## Locating the share of Br replaced by I at which LiBr (rock salt) attains a given lattice parameter a

We seek the share of Br replaced by I at which the lattice parameter a of LiBr (rock salt) equals 5.69 Å to within 0.02 Å. The calculations use PET-OMAD-S as implemented in UPET. Runs are limited to 0, 25, 50, 75 and 100 %, and no intermediate settings are available.

A first calculation is made at 75 % and gives 5.80 Å. Because this is above the target and one run cannot show the trend, a second run at 100 % is needed. It yields 5.90 Å.

The last two results define a straight line that meets the target at about 48 %. At 50 %, the nearest setting available, the value is 5.68 Å. The target value is thus reached within the tolerance, and the search ends at this point.